To find the share of Se replaced by S that brings the mean nearest-neighbour distance of NbW3Se8 (Pm) to 2.466 Å (tolerance 0.006 Å), we ran a series of rev-vdW-DF2 calculations in VASP. Only the settings 0, 12.5, 62.5, 75 and 100 % are accessible in the present set of runs.

At 0 %, the initial calculation yields 2.567 Å. 62.5 % was tried next, because the first run, made at the end of the range of settings, gave a value that was too high and left candidates on one side only. It gave 2.467 Å. The result agrees with the target of 2.466 Å within the tolerance, so the search stopped here.